Among 12 crystals that contain calcium, we search for one with a maximum zone-centre phonon frequency without LO shift of 160.5 cm⁻¹, within 20.0 cm⁻¹, calculating each candidate in turn with SevenNet-l3i5 in SevenNet.

From earlier calculations, the mean nearest-neighbour distance of each candidate is known. The values are as follows.

<table>
<tr><th>candidate</th><th>mean nearest-neighbour distance (Å)</th></tr>
<tr><td>BaCa5 (C2/m)</td><td>3.9689</td></tr>
<tr><td>Ca2ZnCdSe4 (P4/mmm)</td><td>2.8973</td></tr>
<tr><td>Ca6SiSnO2 (P4/mmm)</td><td>2.5865</td></tr>
<tr><td>BaCaRu2O6 (P4/mmm)</td><td>2.1390</td></tr>
<tr><td>CaHf2SnO6 (P4/mmm)</td><td>2.2209</td></tr>
<tr><td>CaPd2As2 (I4/mmm)</td><td>2.6789</td></tr>
<tr><td>CaMg2Sb2 (P-3m1)</td><td>2.9535</td></tr>
<tr><td>Ca2ZrSnO6 (I4/m)</td><td>2.1556</td></tr>
<tr><td>Ca2NbSnO6 (Pmm2)</td><td>2.1068</td></tr>
<tr><td>CaSe (rock salt)</td><td>2.9837</td></tr>
<tr><td>Sr2CaRu3O9 (P4/mmm)</td><td>2.1394</td></tr>
<tr><td>SrCa3O4 (R-3m)</td><td>2.4555</td></tr>
</table>

Among crystals that contain calcium, a larger mean nearest-neighbour distance mostly goes with a lower maximum zone-centre phonon frequency without LO shift, according to earlier results. The search uses this to pick its next candidate.

The search starts with CaPd2As2. Its maximum zone-centre phonon frequency without LO shift is 237.8 cm⁻¹.

Too high. We turn to Ca2ZnCdSe4, whose mean nearest-neighbour distance is larger at 2.8973 Å, and obtain 215.7 cm⁻¹.

Since the value lies above the target, we choose CaSe for its larger mean nearest-neighbour distance, 2.9837 Å. Its result is 158.0 cm⁻¹.

This crystal fits the target, and the search finishes after three runs.